This section looks for a net spin moment per atom of 0.98 μB, to within 0.04 μB, among 10 crystals of space group P-6m2 that contain germanium. The net spin moment per atom of each candidate is computed separately with PBEsol in Quantum ESPRESSO.

For each candidate, the density of states near the Fermi level from earlier calculations is given in the table.

| candidate | DOS within 0.2 eV of the Fermi level (states/eV per atom) |
|---|---|
| Mn2CoRhGe2 | 0.68 |
| Mn3Fe3GeSn | 0.83 |
| VPd4Ge | 0.96 |
| Mn2CoRuGe2 | 0.70 |
| VPt4Ge | 0.90 |
| Mn3Fe3Ge2 | 0.87 |
| Ti2VCo2Ge | 1.32 |
| Mn2ZnCoGe2 | 0.58 |
| VCo2Ir2Ge | 0.92 |
| Mn2CoIrGe2 | 0.70 |

For crystals of space group P-6m2 that contain germanium, earlier results indicate that the net spin moment per atom is mostly smaller where the density of states near the Fermi level is higher. The choice of candidates follows this.

Starting with Ti2VCo2Ge, the result is 0.23 μB. The result falls short of the target. The next candidate therefore has a lower density of states near the Fermi level: VPd4Ge (0.96 states/eV per atom), which gives 0.29 μB. Below the target, the search moves to a lower density of states near the Fermi level and takes Mn2CoRhGe2 (0.68 states/eV per atom). This gives 1.06 μB. The value is too high, so we turn to Mn2CoRuGe2, whose density of states near the Fermi level is higher at 0.70 states/eV per atom. Its result is 0.96 μB. This result lies within the tolerance, so this crystal is the one looked for.